This section identifies which of 11 sheets that contain bismuth reaches an electron affinity of 4.351 eV to within 0.040 eV. Each candidate is calculated in turn with PBEsol in the unnamed code.

Earlier calculations give the mean nearest-neighbour distance for every candidate, as listed in the following table.

| candidate | mean nearest-neighbour distance (Å) |
|---|---|
| Bi2Sb4Te9 | 3.011 |
| Ge3BiSb5Te12 | 2.962 |
| Bi4Sb2Te3S6 | 2.779 |
| GaBiS3 | 2.453 |
| Bi3SbTe6 | 3.041 |
| Bi4Sb2TeS8 | 2.717 |
| Sn3BiSb5Te12 | 3.039 |
| Pb3Bi2Sb4Te12 | 3.068 |
| Bi4Sb2S9 | 2.711 |
| Bi2Sb4Se9 | 2.825 |
| BiSbTeS2 | 2.789 |

Earlier results for sheets that contain bismuth show that those with a larger mean nearest-neighbour distance mostly have a smaller electron affinity. This guides the choice of candidates.

As the first candidate, Sn3BiSb5Te12 has an electron affinity of 4.304 eV. Since the result falls short of the target, the next candidate has a smaller mean nearest-neighbour distance. This is Bi2Sb4Te9 (3.011 Å), which gives 4.344 eV. This matches the target of 4.351 eV, so the search ends with this crystal.